Which thickness of a film with (111) faces gives Rh (fcc) a surface energy of 1.965 J/m², within 0.005 J/m²? We find out by calculation with MACE-MPA-0 in MACE. Runs are available only at 4.4, 6.5, 8.7 and 10.9 Å.

We begin at 6.5 Å. The result is 1.896 J/m². Too low so far. We cannot yet tell which way to move. The second run, at 8.7 Å, yields 1.963 J/m². That result is close enough to the target of 1.965 J/m². The search stops here.